Our question is which of 10 films with (11-20) faces has a surface energy of 2.78 J/m², allowing a tolerance of 0.10 J/m². We calculate the surface energy with PBEsol in Quantum ESPRESSO, one candidate after another. Before we start, it helps to look at what earlier calculations tell us. The following table gives the mean nearest-neighbour distance for each candidate.

| candidate | crystal structure | film | mean nearest-neighbour distance (Å) |
|---|---|---|---|
| Ge2SnTe2Se(11-20) | P3m1 | 4.2 Å | 2.68 |
| Hf2AgN3(11-20) | R-3m | 6.5 Å | 2.02 |
| AlB2(11-20) | P6/mmm | 9.0 Å | 1.91 |
| K5Br2Cl3(11-20) | R-3m | 9.0 Å | 3.06 |
| Zn2TeSe(11-20) | P3m1 | 4.1 Å | 2.42 |
| NbVN2(11-20) | P-6m2 | 8.5 Å | 2.03 |
| Nb3VN4(11-20) | P-6m2 | 4.4 Å | 1.98 |
| FeCo(11-20) | R-3m | 7.5 Å | 2.39 |
| Y2ScInN4(11-20) | R3m | 5.0 Å | 2.14 |
| LiAlO2(11-20) | R-3m | 5.6 Å | 1.85 |

For films with (11-20) faces, earlier results suggest that a larger mean nearest-neighbour distance usually goes together with a lower surface energy. This gives us a useful hint about which candidate to try next. The first candidate is K5Br2Cl3(11-20), and the calculation gives a surface energy of 0.25 J/m². The result is too low. Following our rule, we turn to Y2ScInN4(11-20), which has a smaller mean nearest-neighbour distance of 2.14 Å, and obtain 2.41 J/m². From a linear estimate based on the last two results, the target lies at a mean nearest-neighbour distance of about 1.98 Å. Among those left, Nb3VN4(11-20) is nearest (1.98 Å) and gives 2.77 J/m². So this is the crystal we were looking for, with a result close enough to 2.78 J/m². The search took three runs.